Which of these 16 crystals of space group P-6m2 has a density of 11.0 g/cm³, within 0.4 g/cm³? To find out, we calculate the density candidate by candidate, with MACE-MPA-0 in MACE 0.3.16. We already know the mean atomic mass of each crystal, and the table gives these values.

\begin{tabular}{lr}
\hline
candidate & mean atomic mass (u) \\
\hline
WMo6C7 & 60.26 \\
ZrVN2 & 42.55 \\
Mg14CdSb & 35.90 \\
In2CO & 64.41 \\
Nb4MoC2N3 & 53.36 \\
NbCo6W & 78.79 \\
YMn6SiGe2Sn3 & 72.92 \\
Mn6PtIr & 89.62 \\
Ni4SiGe & 55.91 \\
Co6RuW & 79.81 \\
HfTaWC & 138.82 \\
Mg3Au & 67.47 \\
NdNiAuSi3 & 80.69 \\
ZnGa2SnO6 & 41.95 \\
PdPtRu2Si2 & 93.30 \\
Sc2AlP3 & 34.97 \\
\hline
\end{tabular}

In earlier results for crystals of space group P-6m2, crystals whose mean atomic mass is higher mostly have a density that is higher. This gives us a reasonable order in which to try the candidates.

We start the search with Nb4MoC2N3 and obtain 8.1 g/cm³.

That lies below the target, so we look for a higher mean atomic mass. The choice is NbCo6W, whose mean atomic mass is 78.79 u, and the result is 11.0 g/cm³.

This crystal is the one we were looking for, so the search ends here.